From 16 crystals that contain phosphorus, a crystal is to be identified whose mean nearest-neighbour distance is 1.994 Å, within 0.030 Å. The mean nearest-neighbour distance is obtained one candidate at a time from PBEsol calculations in VASP.

The mean atomic mass is known for every candidate and is given in the following table.

\begin{tabular}{lrr}
\hline
candidate & structure & mean atomic mass (u) \\
\hline
Ga2SbP & Cm & 73.05 \\
YAl3P3N & Cm & 34.60 \\
B2PN & I-42d & 16.65 \\
Fe2P2O7 & C2/m & 25.97 \\
AlIn4P5 & Cm & 64.11 \\
GaIn4As2P3 & R3m & 77.18 \\
FePO4 & P3\_121 & 25.14 \\
VMnP2Br2 & Pm & 54.61 \\
B2AsP & P3m1 & 31.88 \\
Al5SbAs2P2 & Imm2 & 46.85 \\
AlGaSbP & P3m1 & 62.36 \\
GaB6P7 & R3m & 25.10 \\
Ni2AsP & Amm2 & 55.82 \\
AlGaIn2P4 & R3m & 56.28 \\
Cu2PI & R-3m & 71.24 \\
Al5AsP4 & Imm2 & 33.37 \\
\hline
\end{tabular}

Since earlier results for crystals that contain phosphorus show that a higher mean atomic mass mostly accompanies a larger mean nearest-neighbour distance, this relation serves as a guide in choosing among the candidates.

The first candidate is AlGaIn2P4, whose mean nearest-neighbour distance comes out as 2.418 Å.

Since the value is too high, a candidate with a lower mean atomic mass is chosen, namely B2AsP (31.88 u). The calculation gives 1.987 Å.

This crystal therefore satisfies the condition, and the search ends after two runs.